# Screening crystals that contain phosphorus by longitudinal speed of sound

The question here is which of 10 crystals that contain phosphorus has a longitudinal speed of sound of 5.1 km/s, within 0.1 km/s. The longitudinal speed of sound is calculated one candidate at a time with MACE-MPA-0 in MACE. The table below lists the volume per atom of each candidate, taken from earlier calculations.

```json
[
  {"candidate": "Ga2In4As5P", "structure": "Cm", "volume per atom (Å³)": 27.1},
  {"candidate": "BaCo2AsPO8", "structure": "R3", "volume per atom (Å³)": 13.4},
  {"candidate": "Hg3Sb2P4", "structure": "P-43m", "volume per atom (Å³)": 26.6},
  {"candidate": "TaNb7P8", "structure": "Fmm2", "volume per atom (Å³)": 15.5},
  {"candidate": "CaMnPBr", "structure": "P4/mmm", "volume per atom (Å³)": 23.4},
  {"candidate": "MgGeAsP", "structure": "P-4", "volume per atom (Å³)": 23.9},
  {"candidate": "EuZn2AsP", "structure": "P3m1", "volume per atom (Å³)": 20.9},
  {"candidate": "Al2GaInP2N2", "structure": "Pm", "volume per atom (Å³)": 16.2},
  {"candidate": "TaNb2AsP2", "structure": "Cm", "volume per atom (Å³)": 16.2},
  {"candidate": "In3As2P", "structure": "C222", "volume per atom (Å³)": 28.6}
]
```

For crystals that contain phosphorus, previous calculations suggest that a larger volume per atom usually goes together with a smaller value of the longitudinal speed of sound. The search made use of this trend.

1. The first calculation is for In3As2P and gives 4.2 km/s.
2. Since the result is below the target, a crystal with a smaller volume per atom is chosen next. This is MgGeAsP, whose volume per atom is 23.9 Å³, and it gives 5.1 km/s.

This matches the target of 5.1 km/s within the tolerance, so the search among the crystals ends here.